Among 15 crystals that contain selenium, we seek a crystal whose Young's modulus equals 20.0 GPa to within 2.0 GPa. Candidates are calculated one after the other with PET-OMat-S, using UPET 0.3.1.

The following table lists the candidates together with their mean nearest-neighbour distance, taken from earlier calculations.

| candidate | mean nearest-neighbour distance (Å) |
|---|---|
| Na3SbSe2S2 (Fmm2) | 2.62 |
| PdSe (P4_2/mmc) | 2.47 |
| ZnBe3Se3S (R3m) | 2.22 |
| Pb4Te3Se (P4/mmm) | 3.19 |
| SrSnSe2 (R-3m) | 3.10 |
| K3BaSe2I (P4/mmm) | 3.38 |
| KGdIr2Se6 (P4/mmm) | 2.66 |
| Al2TeSe4 (I4/m) | 2.49 |
| ZnCu2SiSe4 (I-4) | 2.38 |
| Na5YSe2S2 (P2_1) | 2.76 |
| ZnCd7Se8 (P3m1) | 2.65 |
| LiAlCo4Se8 (F-43m) | 2.40 |
| KNaLi2Se2 (P4mm) | 2.81 |
| BaCoSeO (Cmcm) | 2.35 |
| Mg3ZnSe4 (P-43m) | 2.54 |

Within crystals that contain selenium, those with a larger mean nearest-neighbour distance have in earlier results mostly shown a lower Young's modulus. The next candidate is chosen with this in mind. Starting with Pb4Te3Se, one obtains 46.7 GPa. Since the value is too high, the search moves to a larger mean nearest-neighbour distance and takes K3BaSe2I (3.38 Å), which yields 20.4 GPa. This crystal is therefore the one sought, and the search ends.